### Thickness of a film with (110) faces as a control on the minimum direct gap of AgGaS2 (I-42d)

This search targets a minimum direct gap of 1.29 eV, within 0.07 eV, for AgGaS2 (I-42d). The variable is the thickness of a film with (110) faces, and LDA calculations in GPAW supply each value. A prior relaxation with PBEsol supplies the crystal structures for these calculations. We restrict the runs to 4, 8, 12 and 16 Å, and no intermediate settings are computed.

A first run at 4 Å returns 2.64 eV.

With the first run at the edge of the range and its value too high, every remaining candidate lies on one side. The search turns to 8 Å and obtains 1.71 eV.

A further step in the same direction, to 12 Å, follows and gives 1.52 eV.

The last step goes the right way but not far enough, so the next run moves further, to 16 Å, and gives 1.34 eV.

This meets the target of 1.29 eV within the tolerance, so no further runs are needed.